Among 10 crystals that contain aluminium, which one has a band gap of 1.36 eV, to within 0.10 eV? Each candidate is calculated in turn with PW91, using SIESTA. Before these calculations, all structures were relaxed using PBE. The mean atomic mass needs no calculation, as it is known for all candidates. It is shown in the table below.

| candidate | mean atomic mass (u) |
|---|---|
| YAlGaN3 (Cm) | 38 |
| SrZrAl2O6 (R32) | 33 |
| Al3InAs2P2 (Pm) | 51 |
| AlGa3AsP3 (Amm2) | 50 |
| Zn3AlInPt3 (Amm2) | 115 |
| AlIn2B5N8 (P3m1) | 26 |
| ScAlGaInS6 (R3) | 45 |
| Al3Ga2Sb3As2 (Cm) | 74 |
| YAlGaN3 (Cc) | 38 |
| Zn3AlPt3Pb (Amm2) | 127 |

Earlier results for crystals that contain aluminium show that those with a higher mean atomic mass mostly have a smaller band gap, and we use this to guide the choice. Our first candidate, Al3Ga2Sb3As2, gives 0.39 eV. To bring the value up, we pick a crystal with a lower mean atomic mass: ScAlGaInS6, at 45 u. This gives 1.55 eV. A linear estimate from the last two results suggests a mean atomic mass of about 50 u. Among those left, AlGa3AsP3 is nearest, with 50 u. Its result is 1.31 eV. This is the crystal we were looking for, so the search stops here.